At which pressure does the lattice parameter a of SnO2 (Pa-3) come to 5.066 Å, to within 0.003 Å? We answer this question with rigid-ion Morse calculations in LAMMPS 22 Jul 2025. Runs may be carried out at 0, 2, 4, 6 and 8 GPa, and at no other settings.

The calculation at 0 GPa, our starting point, gives 5.109 Å. Because pressure usually shortens the lattice parameters, a result that is too high tells us on which side of the current setting to look. The next run uses 4 GPa and yields 5.080 Å. A linear estimate from the last two results places the target near 5.9 GPa. We therefore run at 6 GPa, the nearest setting available, and obtain 5.067 Å. This lies within the tolerance of the target, and the search ends here after three runs.